Task: among 9 crystals that contain gallium, identify one whose effective electron mass is 0.45 mₑ to within 0.01 mₑ. The effective electron mass is obtained with r2SCAN-L calculations in VASP, one crystal at a time.

The candidates and their minimum direct gaps, as found in earlier calculations, are given in the table.

```
candidate	structure	minimum direct gap (eV)
AlGaInN3	I4mm	1.607
AlGaB2N4	R3m	3.672
NbGaPt	half-Heusler	0.582
ZrGaAu	half-Heusler	0.714
Ga2CdSiAs4	I-42m	0.556
TiGaAu	half-Heusler	0.963
YGaN2	R-3m	2.047
Ga4C3	R-3m	1.175
HfGaAu	half-Heusler	1.003
```

Among crystals that contain gallium, a larger minimum direct gap has mostly gone with a larger effective electron mass in earlier results, and we use this to choose.

1. The first candidate is Ga4C3. Its effective electron mass comes out at 0.21 mₑ.
2. The value is too low. Moving to a larger minimum direct gap, YGaN2 (2.047 eV) gives 0.45 mₑ.

The result agrees with the target of 0.45 mₑ within the tolerance, so this is the crystal sought.